We determine the pressure at which Al4SbAsP2 (Pmm2) has a volume per atom of 21.55 Å³. The tolerance is 0.09 Å³. Calculations use LDA+SOC as implemented in VASP 6.6.1. Calculations are available only at 0, 2, 4 and 8 GPa.

The first run, at 8 GPa, gives 20.75 Å³. The current result is too low. It is known that pressure lowers the volume per atom. This points to 4 GPa, which yields 21.60 Å³. This agrees with the target within the tolerance, and the search ends.